Screening single layers by electron affinity

Which of 9 single layers has an electron affinity of 3.514 eV, within 0.070 eV? We calculated the electron affinity for one candidate at a time with BLYP in Quantum ESPRESSO. The geometries used here come from an earlier relaxation with PBEsol.

From earlier calculations, the candidates have the following band gaps:

| candidate | band gap (eV) |
|---|---|
| As2Te2Se | 0.89 |
| GeSnO2 | 2.76 |
| SnO | 2.72 |
| WS2 | 1.94 |
| MoS2 | 1.80 |
| Sc2Te2Se | 0.21 |
| GeO | 2.89 |
| Bi2Te2Se | 0.95 |
| Sb2Te2Se | 0.73 |

Going by earlier results for single layers, candidates with a larger band gap should mostly have a smaller electron affinity, so the choice is made on that basis. First up is GeO: its electron affinity comes out at 2.596 eV. Since the value falls short, we chose MoS2, with a smaller band gap of 1.80 eV, and obtained 3.890 eV. Linearly, the target should lie at a band gap of about 2.12 eV. The nearest remaining crystal is WS2 (1.94 eV), which gives 3.510 eV. So this is the one, and the search is complete after three runs.